**Screening crystals that contain gallium for a chosen transverse speed of sound**

A transverse speed of sound of 1.640 km/s, within 0.100 km/s, is sought among 10 crystals that contain gallium, calculating the candidates one by one with PET-OMAD-S in UPET.

The table gives the known mean atomic mass of each candidate.

```json
[
  {"candidate": "Ga5As2PN2", "structure": "R3m", "mean atomic mass (u)": 55.74},
  {"candidate": "Sc5GaAs6", "structure": "P4/mmm", "mean atomic mass (u)": 62.00},
  {"candidate": "GaInTe2", "structure": "P4/mmm", "mean atomic mass (u)": 109.94},
  {"candidate": "GaIn2N3", "structure": "P-3m1", "mean atomic mass (u)": 56.90},
  {"candidate": "GaN", "structure": "rock salt", "mean atomic mass (u)": 41.87},
  {"candidate": "AlGaO3", "structure": "R3c", "mean atomic mass (u)": 28.94},
  {"candidate": "Sc6AlGaN8", "structure": "C2", "mean atomic mass (u)": 29.91},
  {"candidate": "AlGaIn2Sb4", "structure": "I-4", "mean atomic mass (u)": 101.67},
  {"candidate": "Ga3InBi3P", "structure": "R3m", "mean atomic mass (u)": 122.74},
  {"candidate": "AlGaSbAs", "structure": "I2_12_12_1", "mean atomic mass (u)": 73.35}
]
```

In crystals that contain gallium, as earlier results show, the transverse speed of sound mostly falls as the mean atomic mass rises, being lower where the mean atomic mass is higher, and the choice follows this.

For Sc5GaAs6, the first candidate, the transverse speed of sound comes out as 2.859 km/s.

Too high. Moving to a higher mean atomic mass, the next candidate is AlGaIn2Sb4 (101.67 u), which gives 2.052 km/s.

A linear estimate from the last two results places the target near a mean atomic mass of 121.92 u. The closest remaining candidate is Ga3InBi3P (122.74 u), which gives 1.608 km/s.

The result meets the target of 1.640 km/s within the tolerance, so this is the crystal sought.